Finding a chosen bulk modulus among crystals of space group Cmme

This entry searches 13 crystals of space group Cmme for one with a bulk modulus of 50.3 GPa, within 6.0 GPa. Each candidate is calculated in turn with PET-MAD-S 1.6 in UPET. The mean nearest-neighbour distance of each candidate comes from earlier calculations and is collected in the following table.

| candidate | mean nearest-neighbour distance (Å) |
|---|---|
| SnBi2Se4 | 2.925 |
| ZrAl4Cu | 2.580 |
| ScInGeTe4 | 2.942 |
| NbMo | 2.732 |
| VMoGe4 | 2.651 |
| Mg3AsP | 2.605 |
| WSiGe | 2.614 |
| WMoSi4 | 2.581 |
| Cd3AsP | 2.693 |
| Al4CuW | 2.571 |
| Zr2HfTiN4 | 2.222 |
| Cd3SbAs | 2.769 |
| Cu3AsP | 2.327 |

As a guide, earlier results show that crystals of space group Cmme with a larger mean nearest-neighbour distance mostly have a lower bulk modulus. First up is Al4CuW, with a result of 100.5 GPa. Too high. Moving to a larger mean nearest-neighbour distance, the next choice is Cd3SbAs (2.769 Å), which yields 44.8 GPa. The result falls within the tolerance, so this crystal is the answer and no more candidates need checking.